I went looking among 13 crystals that contain antimony for one with a volume per atom of 29.76 Å³ (tolerance 0.70 Å³), running MACE with MACE-MPA-0 on one candidate after another. The table below gives the mean atomic mass of each candidate, known before the search.

```
candidate,structure,mean atomic mass (u)
Ga3SbN4,Cm,48.37
In3SbP2,P3m1,88.03
TaBiSb2O10,Pm,56.67
BSb,R-3m,66.28
Al3GaSb4,P-4m2,79.71
Al2InBSb2AsP,Pm,66.13
AlIn2Sb3,P3m1,103.65
Ga2InBSb4,P3m1,94.01
Al2BiSb,P-4m2,96.18
GaSb,Pmmn,95.74
AlGa2InSb4,Pm,96.04
Ga3SbP2,P3m1,65.48
Al4Sb2AsN,R3m,55.05
```

From what we already know about crystals that contain antimony, a larger volume per atom usually comes with a higher mean atomic mass. That guided the next pick. I began with Al2InBSb2AsP and found a volume per atom of 24.16 Å³. Too low. Next I took Al3GaSb4, whose mean atomic mass is higher (79.71 u), and got 29.87 Å³. That makes this the crystal I was after, matching 29.76 Å³ closely enough.